I go through 10 crystals that contain cobalt one by one, calculating the quasiparticle mass enhancement with PBEsol+DMFT in w2dynamics, until one is within 0.040 of 1.112. Before these calculations I had relaxed all crystal structures with r2SCAN. DMFT describes the paramagnet at 600 K.

Table of maximum instantaneous d-shell moment for the candidates, taken from earlier calculations:

```
candidate  structure  max. instantaneous moment of a d shell (μB)
In4CoPd       P4/mmm                                         1.43
GaCo       CsCl type                                         1.37
Co2CuPtO4       P2/m                                         1.11
In2Co6CN       Fm-3m                                         1.49
ZrCoBC        P4/nmm                                         1.41
Co2CuPtO4       P2/c                                         1.05
Al4GaCo5      P4/mmm                                         1.34
NbCo2Ag      Heusler                                         1.75
Ga4CoIr3       Im-3m                                         1.43
V3GaCo4       I4/mmm                                         1.94
```

Earlier results for crystals that contain cobalt show that those with a larger maximum instantaneous d-shell moment mostly have a larger quasiparticle mass enhancement. I use this to choose the next candidate.

The first crystal I calculate is NbCo2Ag, with a quasiparticle mass enhancement of 1.525. That is above the target. I move to a smaller maximum instantaneous d-shell moment and take In4CoPd (1.43 μB), which gives 1.418. Since the value is too high, I pick Co2CuPtO4 (P2/m), whose maximum instantaneous d-shell moment is smaller at 1.11 μB. Result: 1.172. Above target, so I go to Co2CuPtO4 (P2/c), with a smaller maximum instantaneous d-shell moment of 1.05 μB, and get 1.030. Stopping the search. The rule I followed, together with the results so far, points to a maximum instantaneous d-shell moment between 1.05 μB and 1.11 μB for the crystal I am after. I have no untried candidate in that window. Of everything I computed, Co2CuPtO4 (P2/m) came closest, at 1.172.